# The share of Br replaced by Cl at which Cs2InAgBr6 (Fm-3m) reaches the wanted formation energy

The formation energy of Cs2InAgBr6 (Fm-3m) should come to −1.3092 eV/atom, within 0.0070 eV/atom. I searched for the share of Br replaced by Cl that does this, using PBEsol in VASP. We can only run it at 0, 16.7, 66.7, 83.3 and 100 %.

At 83.3 %, the result was −1.4121 eV/atom. That is too low. One run doesn't tell which way to go, so I ran a second one at 100 %. It gave −1.4403 eV/atom.

From the last two runs, a linear estimate gives roughly 22 %. So I ran 16.7 %, the nearest setting. That gave −1.3140 eV/atom. This lies within the tolerance of the target. The search took three runs.